Here is how I searched the 9 crystals that contain germanium for one with a Debye temperature of 334.52 K, to within 5.00 K. Each Debye temperature was calculated separately with GFN1-xTB in tblite 0.8.0. Each candidate's mean nearest-neighbour distance was already available from earlier calculations, and the table below lists them.

```
candidate         mean nearest-neighbour distance (Å)
Si5Ge4PbC2 (Cm)                                2.1666
SiGe8Sn3 (P31m)                                2.5110
Ge7Sn5 (R3)                                    2.5229
SiGe (R-3m)                                    2.4469
ZrSi3Ge3C (P3m1)                               2.2725
Ge7Sn (Pmn2_1)                                 2.5000
Si7GeSn2 (R3m)                                 2.4385
Si5Ge3Sn2 (R3m)                                2.4745
HfSi4GeN8 (I-4)                                1.7803
```

Among crystals that contain germanium, a larger mean nearest-neighbour distance has mostly gone with a lower Debye temperature in earlier results, which helped decide which candidate to try. The search began with Si5Ge3Sn2, at 317.64 K. This was too low, which called for a smaller mean nearest-neighbour distance. I chose Si7GeSn2 at 2.4385 Å, and the result was 331.68 K. That matches 334.52 K, so this crystal is the one the search was after.